# Finding the biaxial strain in the (100) plane that gives Fe4Co3Ni (I4/mmm) the wanted volume per atom

The goal is a volume per atom of 11.079 Å³ for Fe4Co3Ni (I4/mmm), within 0.040 Å³. We vary the biaxial strain in the (100) plane and calculate each setting with PET-OMat-S in UPET. We pick the answer from -2.4, -1.2, 0, +1.2 and +2.4 %, because those are the only settings we can run.

We start at -1.2 % and get 11.296 Å³.

With the value too high, we turn to -2.4 %, because stretching a crystal usually gives it more volume. This run gives 11.082 Å³. The result falls within the tolerance, and we stop after two runs.